### In search of the right pressure: the density of AlCuI3Br (Cm)

Calculations with LDA, performed in CP2K, are used to locate the pressure at which AlCuI3Br (Cm) has a density of 5.601 g/cm³, within 0.020 g/cm³. Within this study, a crystal can be computed at 0, 0.5, 1 and 1.5 GPa only.

The first run, at 0 GPa, gives 5.357 g/cm³. It is well established that pressure raises the density. As the current result was too low, the setting 0.5 GPa was the sensible next choice, and it returned 5.486 g/cm³. A straight line through the previous two results meets the target at approximately 0.95 GPa. Running at the nearest available setting, 1 GPa, gives 5.595 g/cm³. This meets the target within the tolerance, and three runs were needed in all.